## Locating the biaxial strain in the (110) plane at which Li2La2Ti3O10 (I4/mmm) attains a prescribed density

We ask what biaxial strain in the (110) plane brings the density of Li2La2Ti3O10 (I4/mmm) to 5.19 g/cm³, allowing a deviation of 0.01 g/cm³. The answer is sought through calculations with PBEsol in VASP 6.6.1. At our disposal are runs at the settings -2, -1, 0, +1 and +2 % and at no others, and it is within this set that the answer has to be found.

At 0 %, the starting point, the result is 5.12 g/cm³.

It is known that stretching a crystal usually lowers its density. With the current value too low, this fixes the side on which the search must continue, and the run with -1 % returned 5.19 g/cm³. This meets the target 5.19 g/cm³ within the tolerance, which concludes the search after two runs.